**Tuning the electron affinity of GeS (Pnma) by number of layers**

Task: find the number of layers at which the electron affinity of GeS (Pnma) reaches 3.72 eV, within 0.01 eV. Calculations with LDA in GPAW. Relaxation was done separately, with rev-vdW-DF2. Runs are available only at 1, 2, 3 and 4 layers.

At 4 layers: 3.82 eV.

Result of the first run is above the target. That run already sat at the limit of the range, so the search can only move one way. 2 layers gives 3.73 eV. That meets the tolerance. No further runs needed.